Which pressure gives ZrTiS4 (P-4m2) a density of 4.155 g/cm³, within 0.010 g/cm³? Runs with PBEsol in VASP settle it. No setting other than 0, 2, 4, 6 and 8 GPa can be run.

At 0 GPa, the first result is 3.934 g/cm³.
The current result is too low. Because pressure raises the density, the step goes to 4 GPa. It gives 4.081 g/cm³.
The linear estimate from the last two runs is about 6.0 GPa, so the next run is at 6 GPa, the closest available setting: 4.149 g/cm³.
The result is close enough to 4.155 g/cm³, and the search ends here.